Search for a target maximum zone-centre phonon frequency without LO shift among crystals of the NiAs type

The search seeks, among 12 crystals of the NiAs type, one with a maximum zone-centre phonon frequency without LO shift of 226.6 cm⁻¹ to within 10.0 cm⁻¹, calculating each candidate in turn with PBE in VASP. The table lists the known mean atomic mass of every candidate.

```
candidate,mean atomic mass (u)
LiI,67
CuSn,91
NiBi,134
PbTe,167
NiAs,67
TiCu,56
LiCl,21
GeSn,96
LiBr,43
NiPd,83
MnSe,67
NbN,53
```

The choice is guided by earlier results for crystals of the NiAs type, in which the maximum zone-centre phonon frequency without LO shift is mostly lower where the mean atomic mass is higher. For NbN, the first candidate, the maximum zone-centre phonon frequency without LO shift comes out as 638.6 cm⁻¹. To lower the result, NiBi, with a higher mean atomic mass of 134 u, is calculated next: 203.0 cm⁻¹. Since the value is too low, CuSn follows, with its lower mean atomic mass of 91 u. The result is 220.1 cm⁻¹. This crystal meets the criterion, and the search concludes after three runs.